### A wanted density of states near the Fermi level among crystals that contain tungsten

Which of 8 crystals that contain tungsten has a density of states near the Fermi level of 0.39 states/eV per atom, within 0.02 states/eV per atom? We calculate the density of states near the Fermi level with vdW-DF3-opt1 in Quantum ESPRESSO 7.5, one candidate at a time.

The mean atomic mass of every candidate is already known:

```
candidate	mean atomic mass (u)
CoW (Pmma)	121.4
IrW (Pmma)	188.0
WSi2 (Fddd)	80.0
RuW (Pmma)	142.5
TaW2Ge6 (C222)	109.4
NiW (Pmma)	121.3
CuW (Pmma)	123.7
VW2 (I4/mmm)	139.5
```

The choice follows a trend seen in earlier results for crystals that contain tungsten. Those with a higher mean atomic mass mostly have a higher density of states near the Fermi level.

1. The candidate RuW goes first and gives 1.05 states/eV per atom.
2. That is too high, so the next candidate has a lower mean atomic mass: TaW2Ge6, at 109.4 u. It gives 0.38 states/eV per atom.

The result matches the target of 0.39 states/eV per atom within the tolerance. This is the crystal the search looks for.